Calculations with PBE+D3 (Quantum ESPRESSO 7.5) are used to find the pressure that brings the minimum direct gap of MgO (rock salt) to 4.916 eV, within 0.030 eV. Calculations are available only at the following settings: 0, 3, 6 and 9 GPa.

At 9 GPa, the initial calculation yields 5.247 eV. An extreme setting was tried first. Its result was too high, which leaves only the settings on one side of it. Of these, 3 GPa is run next and gives 4.914 eV. The setting 3 GPa yields 4.914 eV, which satisfies the target of 4.916 eV. Two runs were needed. An interpolated value of about 3.04 GPa corresponds to exactly 4.916 eV.